At which thickness of a film with (001) faces does the mean nearest-neighbour distance of NbW (P2_1/m) come to 2.57 Å, within 0.01 Å? We answer this with calculations using PET-MAD-S 1.6 in UPET 0.3.1. We restrict the calculations to the settings 5.3, 10.6, 15.9 and 21.2 Å, since the setup admits no others.

Starting at 15.9 Å, we find 2.70 Å. The result exceeds the target. We test 21.2 Å to learn which way the value moves and get 2.72 Å. The direction is wrong. We switch to the other side with a run at 10.6 Å, which yields 2.67 Å. The value moves toward the target but falls short, so we go further, to 5.3 Å, and obtain 2.57 Å. That meets the tolerance, so no further run is needed.